Crystals that contain lanthanum screened by formation energy

PBE calculations in Quantum ESPRESSO 7.5, done one candidate at a time, are used to find which of 13 crystals that contain lanthanum has a formation energy within 0.09 eV/atom of -2.29 eV/atom.

Earlier calculations provide the volume per atom of all candidates, listed here.

| candidate | structure | volume per atom (Å³) |
|---|---|---|
| La4MgHgSe8 | I-4 | 26.7 |
| LaAgSO | P3m1 | 22.5 |
| LaAlAu3Ge | P2/m | 20.7 |
| La2HfTiO7 | Imma | 13.8 |
| LaScGa2O6 | P4/mmm | 11.4 |
| LaFeO3 | R3m | 12.5 |
| LaScAs2O8 | I-4m2 | 13.9 |
| La2MnNiO6 | Fm-3m | 11.6 |
| La2SiGeO7 | Cm | 15.6 |
| La2Te2BrCl | P2_1/c | 29.8 |
| La2Pb | P6_3/mmc | 33.4 |
| LaIn3 | Cu3Au type | 27.6 |
| La2BiO2 | I4/mmm | 24.0 |

Earlier results for crystals that contain lanthanum show that those with a larger volume per atom mostly have a higher formation energy, and we use this to guide the choice.

The search begins with LaIn3, for which the formation energy is -0.49 eV/atom. The value is too high. LaFeO3, whose volume per atom is smaller at 12.5 Å³, comes next and gives -2.35 eV/atom. The result is within the tolerance, so this is the crystal we were looking for.